At which biaxial strain in the (0001) plane does the maximum zone-centre phonon frequency without LO shift of TiAl (WC type) come to 457.53 cm⁻¹, within 1.00 cm⁻¹? This is answered by MEAM calculations carried out in LAMMPS 22 Jul 2025. Only 0, +1, +2 and +3 % are supported as settings for new runs.

The first run, at 0 %, gives 434.44 cm⁻¹. A result below the target was obtained at the very first setting, which lay at one end of the range. Only one direction was therefore left open, and +2 % was run next, giving 447.25 cm⁻¹. A linear estimate from the last two runs puts the target near +3.6 %. At +3 %, the closest setting available, 457.33 cm⁻¹ is obtained. The search ends at +3 %, where 457.33 cm⁻¹ is obtained, meeting the target of 457.53 cm⁻¹ after three runs.